The task is to find the pressure at which MgO (rock salt) has a minimum direct gap of 7.580 eV, allowing a deviation of 0.030 eV. To do so, we perform calculations with G0W0@PBE in ABINIT. These calculations start from crystal structures that had been relaxed with r2SCAN. It should be kept in mind that runs are possible at 0, 3, 6 and 9 GPa and at no other settings.

The first run, at 0 GPa, gives 7.357 eV.

With the first run at an end of the range and its result too low, the remaining candidates lie on one side. 6 GPa is run next and gives 7.764 eV.

Assuming a straight line through the two most recent points, we expect the target at about 3.3 GPa. The run at 3 GPa, the nearest available setting, gives 7.562 eV.

With this result the target is met within the tolerance. In total the search required three runs.